## Adjustment of pressure to meet a density specification for LuGaSn (Imma)

Question: at which pressure does the density of LuGaSn (Imma) reach 9.28 g/cm³, within 0.03 g/cm³? Calculations with PBE+D3(BJ) in CP2K are used to answer it. Runs are available only at 0, 1.5, 3 and 4.5 GPa.

At 0 GPa, the starting point, the result is 8.88 g/cm³.

Current result: too low. It is known that pressure raises the density. That points to 1.5 GPa, which gives 9.10 g/cm³.

From the last two points, a linear estimate places the target at about 2.7 GPa. The run at 3 GPa, the closest setting, returns 9.30 g/cm³.

That is within tolerance of the target, so the search stops here.